### Searching among crystals that contain bismuth for a target volume per atom

Which of 12 crystals that contain bismuth has a volume per atom of 35.210 Å³, within 1.000 Å³? To answer this, candidates are calculated one after another with r2SCAN in VASP 6.6.1. The mean atomic mass is already known for each candidate and is listed in the table below.

```
candidate,mean atomic mass (u)
InAu2BiO4 (P-3m1),97.7
GeSnBi2Sb2Te8 (C2/m),133.8
CaTlBi (half-Heusler),151.1
AlGaBi2 (Pmc2_1),128.7
Ni3Sn2Bi2 (C2/m),118.8
Gd2BiN (P4/nmm),134.4
CaBiO3 (P2_1/c),59.4
Ba2Bi (I4/mmm),161.2
GeBi2Te2S2 (Imm2),115.7
Li12BiSb3 (Pm-3m),41.1
NaHf2BiO6 (P4mm),68.5
K4ZnBi2 (C222_1),91.4
```

The next candidate was chosen using a trend from earlier results for crystals that contain bismuth: a higher mean atomic mass mostly goes with a larger volume per atom.

GeSnBi2Sb2Te8 is calculated first, with a result of 31.739 Å³. Since the value is too low, the next candidate is CaTlBi, with a higher mean atomic mass of 151.1 u. Its result is 34.929 Å³. The result matches the target of 35.210 Å³ within the tolerance, so this crystal is the one sought.